# Screening crystals that contain aluminium for a target formation energy

Among 12 crystals that contain aluminium, we seek one whose formation energy equals -1.244 eV/atom within 0.070 eV/atom, evaluating the candidates one after another with r2SCAN in VASP 6.6.1.

The table below gives the mean nearest-neighbour distance of each candidate, taken from earlier calculations.

| candidate | structure | mean nearest-neighbour distance (Å) |
|---|---|---|
| Al3GaSb3P | R3m | 2.517 |
| AlInFe2Co4 | P4/nmm | 2.496 |
| AlCu2Ag | Heusler | 2.609 |
| Zn4AlInO7 | P6_3/mmc | 1.955 |
| Li2AlInTe4 | I-4 | 2.686 |
| LaMgAlO4 | Aem2 | 1.900 |
| Al2GaInSb4 | P-4m2 | 2.695 |
| Na2AlBSe4 | I-4 | 2.327 |
| ZnAlSbTe | R3m | 2.639 |
| Al3BiSbAs | P3m1 | 2.586 |
| AlMo3 | Pm-3n | 2.548 |
| Ti2AlB6 | R-3m | 1.942 |

Previous results for crystals that contain aluminium suggest that their formation energy mostly rises with the mean nearest-neighbour distance, being higher where the mean nearest-neighbour distance is larger. This relation guided which candidates were tried.

1. The search starts with Al2GaInSb4, for which the formation energy is -0.235 eV/atom.
2. The result is above the target, so Na2AlBSe4, with a smaller mean nearest-neighbour distance of 2.327 Å, is calculated next and gives -0.912 eV/atom.
3. The value exceeds the target, so the next candidate has a smaller mean nearest-neighbour distance. This is Zn4AlInO7, with 1.955 Å, and it gives -2.021 eV/atom.

After three runs, no untried candidate remains with a mean nearest-neighbour distance between 1.955 Å and 2.327 Å, which is the interval where the results and the guiding rule place the wanted crystal. Of the crystals computed, Na2AlBSe4 came closest, with -0.912 eV/atom.